The question to be answered is at which share of S replaced by Se the lattice parameter a of PtSnS4 (single layer) reaches 3.67 Å, within 0.01 Å. It is answered by calculations with PBEsol in GPAW 26.7.0. Calculations can be carried out at the following settings only: 0, 25, 50, 75 and 100 %.

First, the calculation is carried out at 75 %. The result is 3.71 Å. The value exceeds the target, but one run does not show which way to go. A further run at 50 % is made, and 3.67 Å is obtained. Since this lies within the tolerance, no further run is needed.